The pressure at which the lattice parameter a of AlGaPN (R3m) reaches 3.37 Å, within 0.01 Å, is sought by calculations with r2SCAN+D4 in VASP 6.6.1. No settings other than 0, 2.5, 5 and 10 GPa were considered in the runs.

The search is started at 2.5 GPa, which gives 3.43 Å.

The result is too high, and pressure usually shortens the lattice parameters. The next setting is therefore 5 GPa, for which 3.41 Å is obtained.

A linear estimate from the last two runs places the target at about 10.0 GPa, so the nearest available setting, 10 GPa, is used. It gives 3.37 Å.

This result lies within the tolerance, so no further runs are made.